Screening crystals that contain tin for a target band gap

We have 10 crystals that contain tin and want the one with a band gap of 2.3 eV, allowing 0.1 eV. The band gap is calculated with vdW-DF-cx in SIESTA for one candidate at a time. Before these calculations, all structures were relaxed with r2SCAN. We already know the mean atomic mass of all candidates. They are listed below.

| candidate | structure | mean atomic mass (u) |
|---|---|---|
| BaHf2SnO6 | Pmm2 | 70.9 |
| CdSnO3 | R32 | 55.8 |
| Ni3Au3Sn2 | Pm | 125.6 |
| BaHfSnPbO6 | P4mm | 73.8 |
| AuPdSn8 | C222 | 125.3 |
| InCu3Ag2Sn2 | Pm | 94.8 |
| BaSn2PbO6 | P4/mmm | 67.8 |
| Cd4Ge3SnAs8 | C2 | 86.6 |
| Hf2GeSnO8 | Pmmm | 56.4 |
| Cd4GeSn3As8 | C2 | 92.4 |

We pick candidates with one trend in mind. In earlier results for crystals that contain tin, a higher mean atomic mass mostly came with a smaller band gap. First we calculate Ni3Au3Sn2 and obtain 0.0 eV. Too low. Next is BaHfSnPbO6, whose mean atomic mass is lower, at 73.8 u. Its result is 2.3 eV. That meets the target of 2.3 eV within the tolerance, so this is the crystal we wanted.